Picking one of the crystals that contain praseodymium by its longitudinal speed of sound

We want to find, among 8 crystals that contain praseodymium, one whose longitudinal speed of sound is 4.6 km/s to within 0.1 km/s. Each candidate is calculated in turn with MACE-MPA-0 in MACE 0.3.16. Earlier calculations already give the volume per atom of each candidate, as listed in the table below.

```
candidate,structure,volume per atom (Å³)
PrMg2Cd,Heusler,24.1
PrPd2Sb2,I4/mmm,23.0
La3PrCl4O4,I4mm,19.4
PrB6,Pm-3m,10.4
PrMgCd2,Heusler,25.0
Pr2TiAlO6,R-3,11.6
PrCd3,Fm-3m,24.6
PrMg3,Fm-3m,25.4
```

Since earlier results for crystals that contain praseodymium show that those with a larger volume per atom mostly have a lower longitudinal speed of sound, we let the volume per atom guide which candidate comes next. The first candidate is PrMgCd2, and its longitudinal speed of sound comes out as 3.5 km/s. Below target. A candidate with a smaller volume per atom is taken: La3PrCl4O4, volume per atom = 19.4 Å³, giving 4.5 km/s. This crystal therefore fulfils the search, which ends after two runs.